I looked for a crystal among 11 crystals that contain oxygen whose band gap is 0.865 eV to within 0.200 eV, computing one at a time with PBE+U in VASP 6.6.1. The structures were relaxed with LDA beforehand. Candidates and their known mean atomic mass:

\begin{tabular}{lrr}
\hline
candidate & structure & mean atomic mass (u) \\
\hline
Ba2SrCaTi4O12 & I4/mmm & 39 \\
MnO & I-4m2 & 35 \\
Li8SiO6 & P6\_3cm & 12 \\
Sr2TiNbO6 & P4/mmm & 41 \\
ZnO & wurtzite & 41 \\
Li8SnO6 & P6\_3cm & 18 \\
Li8GeO6 & P6\_3cm & 15 \\
Sr2NbSnO6 & P4/mmm & 48 \\
TiWO4 & Cmmm & 49 \\
SrCaTi4Pb2O12 & I4/mmm & 46 \\
SrCuSO & Pm & 50 \\
\hline
\end{tabular}

The choice uses a trend from earlier results for crystals that contain oxygen: where the mean atomic mass is higher, the band gap is mostly smaller.

First candidate TiWO4, result 0.000 eV. Too low. A lower mean atomic mass should help, so the next candidate is Sr2TiNbO6, with a mean atomic mass of 41 u. It gives 0.000 eV. Fell short. Next, MnO, whose mean atomic mass is lower at 35 u, gives 0.821 eV. So this one matches 0.865 eV, and the search ends here.